Density of LuYO3 (P3m1) as a function of biaxial strain in the (0001) plane

The question considered here is at which biaxial strain in the (0001) plane the density of LuYO3 (P3m1) reaches 8.145 g/cm³, to within 0.008 g/cm³. It is answered by calculations with PET-OMAD-S in UPET. Calculations can be performed only at the following settings: -3, -2, -1 and 0 %.

A first calculation at 0 % yields 8.026 g/cm³.
The value obtained so far is too low. Since stretching a crystal usually lowers its density, the next run is made at −1 %, which gives 8.093 g/cm³.
Drawing a straight line through the two most recent results, one expects the target at roughly −1.8 %. At −2 %, the nearest setting to this, the value is 8.144 g/cm³.
The deviation from the target is within the tolerance, and the search ends here.